## Mean nearest-neighbour distance of Co4PdPt3 (Pmmm) as a function of pressure

Target: a mean nearest-neighbour distance of 2.573 Å for Co4PdPt3 (Pmmm), within 0.002 Å. Setting varied: pressure. Method: PBEsol in VASP 6.6.1. The data set covers 0, 4, 8, 12 and 16 GPa and no other settings.

The search begins at 0 GPa, with a result of 2.618 Å. So far the result is too high. We know that pressure usually brings the atoms closer together. This points to 8 GPa, which gives 2.590 Å.

By a straight line through the last two points, the target lies at about 12.9 GPa. Nearest setting: 12 GPa. Result: 2.578 Å. Still short of the target. We continue in the same direction to 16 GPa, which gives 2.566 Å. There is no setting within the tolerance. The target, 2.573 Å, lies between the results for 12 GPa and 16 GPa. No other setting falls between these two. Of the two, 12 GPa is closer, with 2.578 Å. A linear estimate for the target is about 13.7 GPa.